Search among 12 crystals of space group Pmm2 for a volume per atom of 17.99 Å³ within 0.80 Å³, calculating one candidate at a time with PBE in VASP.

Known mean atomic mass of the candidates:

| candidate | mean atomic mass (u) |
|---|---|
| WC3 | 55.0 |
| Ti2B3 | 25.6 |
| In3Sb | 116.6 |
| ZrAl3B3N | 27.3 |
| Zn3CdTe4 | 102.4 |
| CrIn2N2 | 61.9 |
| CsMg3 | 51.5 |
| Si3C2 | 21.7 |
| B4As3N | 35.3 |
| Ga4P3N | 48.2 |
| SmZn3I2 | 100.0 |
| In2SbAs | 106.6 |

In earlier results for crystals of space group Pmm2, the volume per atom is mostly larger when the mean atomic mass is higher. This is used to pick candidates.

Run 1 is ZrAl3B3N, with volume per atom at 10.84 Å³. That is too low, so the next candidate has a higher mean atomic mass: CsMg3, with 51.5 u. It gives 37.89 Å³. Linear estimate from the last two results: mean atomic mass about 33.7 u. Closest remaining is B4As3N, at 35.3 u, giving 11.79 Å³. By a straight line through the last two points, the target lies near 39.1 u in mean atomic mass. Ga4P3N (48.2 u) is nearest and gives 18.29 Å³. This crystal meets the target of 17.99 Å³ within tolerance. Search ends.